This search looks for the biaxial strain in the (001) plane that brings the mean nearest-neighbour distance of NbP (I4_1md) to 2.5015 Å, with a tolerance of 0.0020 Å, using r2SCAN calculations run in VASP. The available settings for this search are -3, -2, -1 and 0 %, so the answer has to be taken from these alone.

A first calculation at 0 % gives a value of 2.5373 Å.
Because stretching a crystal usually moves its atoms apart, a result that is too high tells us which side of the range to try next. We therefore choose −1 % and obtain 2.5285 Å.
Going further in the same direction, to −3 %, gives 2.5014 Å.
This is within the tolerance, and the search ends with three runs in total.
If the runs are interpolated, 2.5015 Å itself corresponds to roughly −2.99 %.